## The electron affinity of films that contain gallium and the search for a target value

Which of 14 films that contain gallium has an electron affinity of 4.39 eV, within 0.05 eV? To answer this, the electron affinity was calculated one candidate at a time using vdW-DF-cx in SIESTA. All calculations were done on structures that had previously been relaxed with PBEsol. For each of the candidates, the band gap had already been calculated previously, and the values are listed below.

```
candidate,crystal structure,film,band gap (eV)
Al2GaInP4(010),Cm,9.8 Å,0.985
GaInSbAs(11-20),P3m1,4.3 Å,1.570
GaAgTeSe(010),Cc,12.9 Å,1.217
CsGaSe3(010),P2_1/c,12.8 Å,1.967
Ga2PN(11-20),R3m,5.3 Å,0.697
GaInS3(10-10),R32,7.4 Å,1.443
Ga3AsP2(100),Cmc2_1,17.5 Å,1.268
Al2Ga3SbAs4(11-20),R3m,4.1 Å,1.667
GaN(10-10),wurtzite,5.5 Å,2.012
Ga2BiAs(11-20),R3m,4.2 Å,1.160
GaIn3As4(010),Cm,10.6 Å,0.835
GaBSbN(11-20),P3m1,3.4 Å,1.514
AlGa4P5(11-20),R3m,7.7 Å,1.175
GaInSb2(11-20),R3m,4.5 Å,1.116
```

For films that contain gallium, earlier results indicate that a larger band gap usually goes together with a smaller electron affinity. This helped in deciding which candidate to try.

The first calculation was done for Ga3AsP2(100), and the result is 3.73 eV. The result is too low, which points to a smaller band gap. The next candidate is therefore Al2GaInP4(010), with a band gap of 0.985 eV, and it gives 4.38 eV. This is close enough to the target of 4.39 eV, so this crystal is the one that was sought, found after two runs.